Here is how I searched 10 crystals of three elements for a density of 3.702 g/cm³, to within 0.200 g/cm³. Each candidate was calculated separately with PBE in GPAW.

For guidance I used the known mean atomic mass of each candidate, given in this table.

```
candidate     structure  mean atomic mass (u)
LaCu2Si2         I4/mmm                  64.4
TaFeSb     half-Heusler                 119.5
LuMn6Sn6         P6/mmm                  93.6
Sn2Bi2Se5            Cm                 116.7
FeI3O9             P6_3                  44.7
MgZnO2             P3m1                  30.4
Ta2MoSi6           Immm                  69.6
KMgAs            P4/nmm                  46.1
Y2MgGe2          P4/mbm                  69.5
MgSiO3              R32                  20.1
```

For crystals of three elements, previous results suggest that a higher mean atomic mass tends to mean a higher density, and I picked candidates accordingly.

The first candidate was Sn2Bi2Se5. Its density is 6.340 g/cm³. That was too high. I tried LuMn6Sn6 next, with a mean atomic mass of 93.6 u, which is lower, and found 8.850 g/cm³. LuMn6Sn6 moved the result away from the target despite its mean atomic mass, which shows that mean atomic mass isn't the whole story. The search went on from there. As the result is above the target, MgZnO2 was chosen next for its lower mean atomic mass (30.4 u). This gives 4.116 g/cm³. Following a straight line through the last two results, the target lies at a mean atomic mass of about 24.9 u. The nearest crystal left is MgSiO3 (20.1 u), and its result was 3.706 g/cm³. That makes this the crystal I was after, matching 3.702 g/cm³ closely enough.